This section describes a search among 12 crystals that contain oxygen for a band gap of 0.94 eV (tolerance 0.10 eV). Candidates were calculated sequentially with r2SCAN in the unnamed code.

Each candidate's formation energy is already known from earlier calculations, and the values are tabulated as follows.

```json
[
  {"candidate": "InHO2", "structure": "Pmn2_1", "formation energy (eV/atom)": -1.5758},
  {"candidate": "In2SiGeO7", "structure": "Imma", "formation energy (eV/atom)": -2.1243},
  {"candidate": "Mg2NbO3", "structure": "P-3m1", "formation energy (eV/atom)": -2.5880},
  {"candidate": "HgSiSnO", "structure": "R3m", "formation energy (eV/atom)": -0.1630},
  {"candidate": "BaZrO3", "structure": "cubic perovskite", "formation energy (eV/atom)": -3.5995},
  {"candidate": "TaGaCu4O8", "structure": "I-4m2", "formation energy (eV/atom)": -1.4681},
  {"candidate": "TaCuO3", "structure": "R-3c", "formation energy (eV/atom)": -2.2327},
  {"candidate": "Sr2WMoO6", "structure": "Fm-3m", "formation energy (eV/atom)": -2.6427},
  {"candidate": "MoO3", "structure": "P6/mmm", "formation energy (eV/atom)": -1.9591},
  {"candidate": "ZnHgO2", "structure": "P3m1", "formation energy (eV/atom)": -0.8760},
  {"candidate": "Ba2AlGa3O8", "structure": "P3", "formation energy (eV/atom)": -2.6488},
  {"candidate": "ZrTiO4", "structure": "P2_1/c", "formation energy (eV/atom)": -3.4799}
]
```

Among crystals that contain oxygen, a higher formation energy has in earlier results mostly gone with a smaller band gap. The selection of candidates was guided accordingly.

Starting with InHO2, the calculated band gap is 2.54 eV.

As the result exceeds the target, we turned to HgSiSnO, whose formation energy is higher (-0.1630 eV/atom). The calculated value is 0.00 eV.

From the last two results, a linear estimate gives a formation energy of approximately -0.6858 eV/atom. Among the candidates not yet calculated, ZnHgO2 (-0.8760 eV/atom) is nearest, and its value is 0.00 eV.

As the result falls short of the target, we turned to TaGaCu4O8, whose formation energy is lower (-1.4681 eV/atom). The calculated value is 0.85 eV.

This crystal meets the requirement, and no further candidates were examined.